## Selection of a crystal with a prescribed elastic constant C12 from crystals that contain zinc

This entry documents a search among 13 crystals that contain zinc for an elastic constant C12 of 109.94 GPa (tolerance 2.00 GPa), evaluating candidates individually with PBEsol in the unnamed code.

For reference, the mean nearest-neighbour distances of the candidates, taken from earlier calculations, are as follows.

| candidate | structure | mean nearest-neighbour distance (Å) |
|---|---|---|
| Sc2Zn4FeGe2 | I4/mmm | 2.57 |
| MgZnCd2Se4 | I-4 | 2.51 |
| TiZnCu2S4 | I-42m | 2.27 |
| Zn2AlAgS4 | I-42m | 2.31 |
| Zn2Cd3Te5 | R3m | 2.71 |
| ZnNiGe2 | P-3m1 | 2.41 |
| Zn2Si | antifluorite | 2.52 |
| Zn5HgSe2S4 | P3m1 | 2.35 |
| ZnHgS2 | P6_3mc | 2.38 |
| NaZnP | P4/nmm | 2.64 |
| Zn2SiGeP4 | I-4 | 2.29 |
| Zn5CdO6 | P3m1 | 1.98 |
| Zn2TeS | P3m1 | 2.40 |

Earlier results for crystals that contain zinc show that those with a larger mean nearest-neighbour distance mostly have a lower elastic constant C12. This guides the choice of the next candidate.

1. The first calculation, for Zn5HgSe2S4, yields 53.01 GPa.
2. Too low, so the search moves to a smaller mean nearest-neighbour distance. Zn5CdO6, with 1.98 Å, gives 110.53 GPa.

As the result falls within the tolerance, this crystal is the one the search was for.